### Screening of crystals of space group P1 for a chosen band gap

This search covers 12 crystals of space group P1. It looks for a band gap of 2.708 eV, within 0.100 eV. Each run is a PBE calculation in VASP 6.6.1 for a single candidate.

Input data: the volume per atom of each candidate, from earlier calculations.

```
candidate       volume per atom (Å³)
In6Sb2As2PN                   28.267
ScGaIn2N4                     14.593
In5BAs4P2                     26.591
Al3Ga3AsP5                    21.294
Al2CuAgSe2S2                  21.842
Mg3ZnSi4N8                    10.767
Cs4Ga3BSe12                   34.529
Al3In5O12                     10.896
Li2In2SiGe3O12                12.394
ZrTi2Si3O12                   17.110
In2CdTe4                      37.213
Al2GaInSb4                    31.599
```

Earlier results cover crystals of space group P1. Within this group, the band gap is mostly smaller when the volume per atom is larger. This trend guides the next choice. The search starts with Cs4Ga3BSe12. The calculated band gap is 1.612 eV. Since the value is too low, In5BAs4P2 follows. Its volume per atom of 26.591 Å³ is smaller. The calculation gives 0.000 eV. Against expectation, In5BAs4P2 moved the result away from the target. The volume per atom does not explain everything. Since the value is too low, Mg3ZnSi4N8 follows. Its volume per atom of 10.767 Å³ is smaller. The calculation gives 3.598 eV. A straight line through the last two results puts the target at a volume per atom of about 14.681 Å³. Among those left, ScGaIn2N4 comes nearest, at 14.593 Å³. It gives 1.080 eV. The target should lie near a volume per atom of 12.119 Å³, by a straight line through the last two results. Li2In2SiGe3O12 has 12.394 Å³, the nearest value left. The calculation gives 2.667 eV. The condition is fulfilled by this crystal. No further candidates are examined.